The strain along [11-20] under uniaxial stress at which Sr3P2O8 (R-3m) reaches a target band gap

Which strain along [11-20] under uniaxial stress yields a band gap of 5.518 eV (within 0.005 eV) for Sr3P2O8 (R-3m)? We answer with PBEsol calculations in Quantum ESPRESSO. The set of possible settings consists of -1, 0, +1 and +2 % and nothing in between.

We begin with 0 %. The result is 5.594 eV. The result lies above the target. To find the direction, we run at +1 %, which yields 5.559 eV.

The last two runs, joined by a straight line, reach the target near +2.2 %. The run at +2 %, the nearest setting, returns 5.519 eV. We accept this result, since it falls within the tolerance around the target 5.518 eV. The search ends after three runs.